This entry searches 15 crystals that contain lead for a band gap of 2.6 eV within 0.1 eV. Each candidate is calculated in turn with WC in GPAW 26.7.0. All crystal structures are those relaxed with PBEsol before the present runs. For every candidate the mean atomic mass is available beforehand:

```json
[
  {"candidate": "Ba2SrPbI2Cl2F4 (Pm)", "mean atomic mass (u)": 80.85},
  {"candidate": "Ca2HfPbO6 (I4/m)", "mean atomic mass (u)": 56.18},
  {"candidate": "Ba2HfPbO6 (Fm-3m)", "mean atomic mass (u)": 75.63},
  {"candidate": "SrZr2PbO6 (Pmm2)", "mean atomic mass (u)": 57.33},
  {"candidate": "Pb2SeSO6 (Pm)", "mean atomic mass (u)": 62.14},
  {"candidate": "Li8PbO6 (R-3)", "mean atomic mass (u)": 23.91},
  {"candidate": "ZnPb2Se3 (P3m1)", "mean atomic mass (u)": 119.45},
  {"candidate": "Ge5Sn2Pb3 (C2)", "mean atomic mass (u)": 122.22},
  {"candidate": "Si2SnPbS6 (R3)", "mean atomic mass (u)": 57.44},
  {"candidate": "PbZrO3 (cubic perovskite)", "mean atomic mass (u)": 69.28},
  {"candidate": "Sn3PbTe4 (Pm-3m)", "mean atomic mass (u)": 134.22},
  {"candidate": "GePbO4 (Pmn2_1)", "mean atomic mass (u)": 57.30},
  {"candidate": "PbTiO3 (P4mm)", "mean atomic mass (u)": 60.61},
  {"candidate": "Pb3SbP (P2)", "mean atomic mass (u)": 154.87},
  {"candidate": "Pb2SeS (P4/mmm)", "mean atomic mass (u)": 131.36}
]
```

Among crystals that contain lead, a higher mean atomic mass has mostly gone with a smaller band gap in earlier results. The choice of the next candidate relies on this, within crystals that contain lead only.

GePbO4 comes first and gives 0.2 eV.

The next candidate, Li8PbO6, has a lower mean atomic mass of 23.91 u and gives 2.6 eV.

The result for Li8PbO6, 2.6 eV, meets the target.